Which of 10 films with (001) faces has an electron affinity of 5.1 eV, within 0.2 eV? Calculations with HSE06@PBE in GPAW 26.7.0, one candidate at a time, can find out. Structural relaxation was done beforehand, with PBEsol.

As a starting point, here is the band gap of each candidate from earlier calculations.

| candidate | crystal structure | film | band gap (eV) |
|---|---|---|---|
| RbCl(001) | rock salt | 6.5 Å | 6.017 |
| Ba2SnO4(001) | I4/mmm | 6.6 Å | 3.746 |
| In2O3(001) | C2/c | 10.6 Å | 2.796 |
| Li2HIO(001) | Pnma | 9.7 Å | 4.782 |
| ZrO2(001) | P2_1/c | 5.2 Å | 5.901 |
| PbTe(001) | rock salt | 9.7 Å | 1.137 |
| SrWO4(001) | I4_1/a | 5.9 Å | 6.433 |
| GeSnO4(001) | P2_1/c | 10.2 Å | 2.625 |
| CsI(001) | rock salt | 15.3 Å | 4.868 |
| CsCl(001) | rock salt | 10.3 Å | 5.917 |

A useful pattern holds for films with (001) faces in earlier results: a larger band gap mostly comes with a smaller electron affinity.

To begin, CsCl(001) is calculated. Its electron affinity is 0.9 eV.

Since the value is below the target, GeSnO4(001) follows, its band gap of 2.625 eV being smaller. It returns 6.0 eV.

By a linear estimate from the last two results, the target lies near a band gap of 3.206 eV. The closest remaining candidate is In2O3(001), at 2.796 eV, which yields 4.8 eV.

In the end, no crystal turned up. Between 2.625 eV and 2.796 eV is where the band gap of the sought crystal ought to fall, according to both the rule behind the search and the values obtained so far, but every candidate not yet tried lies outside that band. The best near miss was In2O3(001), at 4.8 eV.